**A crystal with a chosen formation energy among crystals that contain niobium**

The task is to find which of 10 crystals that contain niobium has a formation energy of -0.47 eV/atom, within 0.05 eV/atom. The formation energy is calculated for one candidate at a time, with r2SCAN in GPAW. Each candidate's mean atomic mass is given in the following table.

```
candidate   structure  mean atomic mass (u)
TaNb3P4          C2/m                  72.9
NbIrSi           Pnma                 104.4
NbVO5            C2/m                  32.0
TaNbMoC3         P3m1                  67.6
NbW3Si7Ge          Cm                  76.1
TaNbWMoAs8         Cm                  96.1
NbWAsC           Pmma                  90.9
ZrNbN2          P-3m1                  53.0
Ta2Nb2CN3      I4/mmm                  75.2
TaNbW2S5O3         Cm                  70.8
```

Earlier results for crystals that contain niobium show a trend. Those with a higher mean atomic mass mostly have a higher formation energy. This guides the choice. The rule applies only to crystals that contain niobium.

First candidate: TaNbWMoAs8. The calculation gives -0.38 eV/atom. This lies above the target. The search moves to a lower mean atomic mass. The candidate is NbWAsC (90.9 u), and it gives -0.08 eV/atom. With NbWAsC, the result drifted away from the target. So the mean atomic mass is only a rough guide. The search goes on. Since the result is too high, the next candidate should have a lower mean atomic mass. NbW3Si7Ge, at 76.1 u, gives -0.29 eV/atom. A linear estimate from the last two results points to a mean atomic mass near 63.4 u. The closest candidate left is TaNbMoC3, with 67.6 u. Its result is -0.44 eV/atom. This crystal is the one sought. The search ends.